We look for a crystal among 10 crystals of space group P2/m that contain sulfur with a lattice parameter a of 5.6904 Å. A deviation of up to 0.0100 Å is accepted. Each candidate is calculated separately with SIESTA 5.4.2 at the vdW-DF-cx level.

The table below gives the known mean atomic mass of each candidate.

```
candidate  mean atomic mass (u)
PtWS4                     84.53
TiPtTe2S2                 93.71
NbPtTe2S2                101.22
HfSeS                     96.51
VPtTe2S2                  94.22
TaPtTe2S2                115.89
ZrTiSn2S8                 52.75
HfPtS4                    83.64
ZrTaS4                    66.74
ZrTaTe2S2                 98.58
```

Among crystals of space group P2/m that contain sulfur, a higher mean atomic mass mostly goes with a larger lattice parameter a. This comes from earlier results. It helps us pick the next candidate.

The search begins with ZrTaTe2S2, which gives 6.2659 Å.

Too high. We move to a lower mean atomic mass and try ZrTaS4 (66.74 u). The result is 5.8186 Å.

Drawing a straight line through the last two results gives a mean atomic mass of about 57.61 u. We pick ZrTiSn2S8, whose mean atomic mass of 52.75 u is closest. It gives 5.6958 Å.

This crystal matches the target within the tolerance. The search is done.